A target density of states near the Fermi level among crystals of space group P6/mmm that contain boron

Here are 8 crystals of space group P6/mmm that contain boron. We want one whose density of states near the Fermi level comes to 0.304 states/eV per atom, within 0.010 states/eV per atom. Candidates are calculated one after another with LDA in SIESTA. For each candidate, the volume per atom comes from earlier calculations. They are listed below.

| candidate | volume per atom (Å³) |
|---|---|
| HfB2 | 9.540 |
| VB2 | 7.566 |
| MnB2 | 7.189 |
| ZrB2 | 9.901 |
| AlB2 | 8.346 |
| MgB2 | 9.353 |
| NbB2 | 8.970 |
| MoB2 | 8.528 |

Past calculations on crystals of space group P6/mmm that contain boron point to a trend. A larger volume per atom mostly comes with a lower density of states near the Fermi level. This guides the choice of candidates.

1. The first candidate is MoB2. Its density of states near the Fermi level comes out at 0.476 states/eV per atom.
2. That is too high, so the next candidate should have a larger volume per atom. The choice is ZrB2, whose volume per atom is 9.901 Å³. It gives 0.102 states/eV per atom.
3. The last two results define a straight line. It reaches the target at a volume per atom of roughly 9.159 Å³. NbB2, at 8.970 Å³, is the nearest candidate left, and it gives 0.331 states/eV per atom.
4. A linear estimate from the last two results points to a volume per atom near 9.080 Å³. The closest remaining candidate is MgB2, with 9.353 Å³. Its result is 0.232 states/eV per atom.

The search ends here without a match. Judging by the results so far and the rule that guided the search, the wanted crystal should have a volume per atom between 8.970 Å³ and 9.353 Å³. None of the untried candidates falls in that range. The closest result came from NbB2, with 0.331 states/eV per atom.